Calculations with PBE in Quantum ESPRESSO 7.5 are used to establish the biaxial strain in the (110) plane that gives LaCuSeO (P4/nmm) a volume per atom of 18.604 Å³, to within 0.040 Å³. The available settings are restricted to -2, -1, 0, +1 and +2 %.

A first calculation is made at −2 %, with the result 17.943 Å³. So far the value is too low. It is known that stretching a crystal usually gives it more volume, and the search is therefore moved to 0 %, where 18.336 Å³ results. A straight line through the last two runs reaches the target at about +1.4 %. The nearest available setting, +1 %, gives 18.591 Å³. The target of 18.604 Å³ is thus reached within the tolerance, and the search ends here.